The task is to find, among 13 crystals of space group Cm, the one with a mean nearest-neighbour distance of 2.471 Å within 0.020 Å. Calculations with PBE in VASP treat the candidates one by one.

Each candidate comes with a known mean atomic mass, given below.

| candidate | mean atomic mass (u) |
|---|---|
| Hg4Te3Se | 158.02 |
| Nb3As3IBr2 | 87.80 |
| ZrSnPb2O6 | 72.03 |
| Cs2SnI3BrCl2 | 101.78 |
| FeCoPd2 | 81.90 |
| Ba3SrI4O2 | 103.92 |
| Ge6TeSe3S2 | 72.03 |
| GaInAsP | 72.61 |
| Al2Ga4SbAs2P3 | 58.12 |
| Fe2CoNi2 | 57.60 |
| Sr2Pd3PtAs4 | 98.93 |
| In6Sb5As | 114.39 |
| Al5InSb5As | 77.79 |

For crystals of space group Cm, earlier results link a higher mean atomic mass to a larger mean nearest-neighbour distance in most cases. The choice of the next candidate follows this trend. The first result, for Sr2Pd3PtAs4, is 2.683 Å. Too high. A candidate with a lower mean atomic mass follows, namely ZrSnPb2O6 at 72.03 u, and yields 2.128 Å. A linear estimate from the last two results places the target near a mean atomic mass of 88.65 u. The closest candidate left is Nb3As3IBr2, at 87.80 u, which yields 2.596 Å. A straight line through the last two results reaches the target at a mean atomic mass near 83.59 u. Nearest among those left is FeCoPd2 (81.90 u), with a result of 2.513 Å. The value is too high, so Al5InSb5As, with a lower mean atomic mass of 77.79 u, comes next and gives 2.644 Å. Against the rule of thumb, Al5InSb5As lands further from the target. The mean atomic mass is not all that counts. Since the value lies above the target, the search picks GaInAsP, whose mean atomic mass of 72.61 u is lower. It gives 2.489 Å. This crystal meets the target of 2.471 Å, so no further candidate follows.